Target: a minimum direct gap of 0.928 eV, within 0.100 eV. Candidates: 12 crystals that contain oxygen. Method: r2SCAN in GPAW, one candidate per run. Earlier calculations give the formation energy of each candidate:

| candidate | formation energy (eV/atom) |
|---|---|
| TiSiO4 (I4_1md) | −2.9623 |
| La2ScTaO7 (Cmmm) | −3.4202 |
| Nb2O5 (I4/mmm) | −2.7672 |
| Hf3TiO8 (Cmmm) | −3.5269 |
| MgHfCdGeO6 (R3) | −2.4983 |
| YScAl2O6 (P-3m1) | −3.5160 |
| LaAlO3 (cubic perovskite) | −3.5895 |
| SrPbO3 (I4/mcm) | −1.9134 |
| WO3 (P4/nmm) | −2.3151 |
| HfWO5 (C2/m) | −2.8943 |
| Mg3Ti2ZnSi2O12 (P1) | −2.9057 |
| HfTiPb2O6 (Fm-3m) | −2.6062 |

The choice of the next candidate follows a trend from earlier results for crystals that contain oxygen: where the formation energy is higher, the minimum direct gap is mostly smaller.

The first candidate is HfTiPb2O6. Its minimum direct gap comes out as 2.937 eV. This is too high, so the next candidate has a higher formation energy: WO3, with −2.3151 eV/atom. It gives 0.935 eV. The crystal meets the criterion, so no further candidate is needed. Total: two runs.